The aim here is to find the strain along [010] under uniaxial stress for which HfS3 (P2_1/m) has a band gap of 1.17 eV, to within 0.01 eV. Calculations were carried out with Quantum ESPRESSO at the rev-vdW-DF2 level. Runs are available at -0.5, 0, +0.5 and +1 % and at no other settings.

At 0 %, the calculated value is 1.08 eV. As the result lies below the target and one point alone does not show which way to proceed, we tried -0.5 % next, obtaining 1.03 eV. A straight line through the last two runs reaches the target at about +0.90 %. The nearest available setting is +1 %, which gives 1.17 eV. This lies within the tolerance, and the search ends here.